To find which of 11 scandium-doped crystals that contain oxygen reaches a change in volume per atom of -1.86 % within 0.20 %, the candidates are calculated in turn with PET-OMat-S in UPET 0.3.1.

The following table gives the distance to the site's neighbours of the candidates, as obtained in earlier calculations.

| candidate | crystal structure | defect | mean distance to neighbours (Å) |
|---|---|---|---|
| AlGaAg2O4 | P-3m1 | Sc-doped, cell of 32 atoms | 2.096 |
| YH3O3 | P6_3 | Sc-doped, cell of 28 atoms | 2.413 |
| ZrHf3O8 | P-42m | Sc-doped, cell of 24 atoms | 2.096 |
| Zr4H7O | P-43m | Sc-doped, cell of 24 atoms | 2.114 |
| Ti3VO8 | Cmmm | Sc-doped, cell of 24 atoms | 2.094 |
| Ba2ZrO4 | I4/mmm | Sc-doped, cell of 35 atoms | 2.142 |
| Sr2HfCrO6 | Fm-3m | Sc-doped, cell of 40 atoms | 2.039 |
| LiTaO3 | R3c | Sc-doped, cell of 40 atoms | 2.149 |
| BaSn2PbO6 | I-42m | Sc-doped, cell of 30 atoms | 2.118 |
| LuVO4 | I4_1/a | Sc-doped, cell of 24 atoms | 2.274 |
| Ba2SrTi3O9 | Amm2 | Sc-doped, cell of 30 atoms | 2.116 |

For scandium-doped crystals that contain oxygen, earlier results indicate that the change in volume per atom is mostly smaller where the distance to the site's neighbours is larger. The search uses this to decide which candidate to try.

For the first candidate, Sc-doped BaSn2PbO6, the calculation gives -0.16 %. Because the value is too high, the search turns to Sc-doped LuVO4, which has a larger distance to the site's neighbours (2.274 Å). The calculation gives -1.59 %. Since the value is too high, a candidate with a larger distance to the site's neighbours is chosen next. This is Sc-doped YH3O3, whose distance to the site's neighbours is 2.413 Å, and its result is -1.98 %. This value matches -1.86 % within the tolerance, so this crystal is the one that was looked for.